We require a crystal, from 11 crystals of space group I-4m2 that contain phosphorus, whose elastic constant C13 is 39.37 GPa (tolerance 1.00 GPa). Each candidate is calculated in turn with MACE at the MACE-MPA-0 level.

Values of formation energy from earlier calculations are available for all candidates and are given here.

| candidate | formation energy (eV/atom) |
|---|---|
| GaIn2Bi2P | −0.0314 |
| Al3AsP2 | −0.5836 |
| GaIn2Sb2P | −0.1506 |
| AlB2PN2 | −0.6249 |
| Ga2InAs2P | −0.3112 |
| GaIn2AsP2 | −0.2731 |
| Ga2CuPS2 | −0.5152 |
| Ga5As4P | −0.3630 |
| AlGa2P3 | −0.4976 |
| Ga2InB2P5 | −0.1172 |
| AlGa2AsP2 | −0.4677 |

In crystals of space group I-4m2 that contain phosphorus, earlier calculations show the elastic constant C13 tending to be lower when the formation energy is higher. Candidates are chosen with this in mind.

We began with AlB2PN2, which gives 120.07 GPa. Since the value is too high, the search moves to a higher formation energy and takes GaIn2Bi2P (−0.0314 eV/atom), which yields 38.87 GPa. That matches the target of 39.37 GPa, so this is the crystal being looked for.